For Al2O3 (R-3c), the biaxial strain in the (11-20) plane giving a volume per atom of 8.87 Å³, within 0.01 Å³, was sought. The runs used optB88-vdW in CP2K. Runs were available for -0.75, 0, +0.75 and +1.5 %, and only for these.

The search began at -0.75 %, which gave 8.59 Å³.

+0.75 % was run next and gave 8.78 Å³. It lay on the side indicated by physics, since stretching a crystal usually gives it more volume and the value so far had been too low.

Taking a straight line through the previous two runs, the target lay at about +1.46 %. +1.5 % was the nearest setting available and gave 8.87 Å³.

Since this met the target within the tolerance, the search was complete after three runs.